The target was a minimum direct gap of 3.636 eV, with a tolerance of 0.100 eV, and the candidates were 10 crystals that contain zinc. Each run used PBE+U in VASP and covered a single candidate. All crystal structures had been relaxed beforehand with r2SCAN. The table below listed the candidates with their mean atomic mass, which was known before the search began.

```
candidate,structure,mean atomic mass (u)
Mg3Zn2O5,C2/m,28
ZnGa2Se4,I-4,74
Zn5Te2Se3,Imm2,82
ZnHgS2,P6_3mc,83
Zn3Cd2HgS6,P3m1,68
Zn3Be2HgS6,P3m1,51
Mg2Zn3HgS6,P3m1,53
CaZnO2,I4_1/amd,34
Zn2Cd3Se2S3,R3m,72
MgZnO2,I4_1/amd,30
```

Among crystals that contain zinc, earlier results showed that the minimum direct gap was mostly smaller where the mean atomic mass was higher. The search followed this trend. The first candidate was CaZnO2, whose minimum direct gap came out as 2.997 eV. The last value fell short of the target, so Mg3Zn2O5, with its lower mean atomic mass of 28 u, was calculated next, giving 3.568 eV. The value was close enough to 3.636 eV, and the search stopped with this crystal.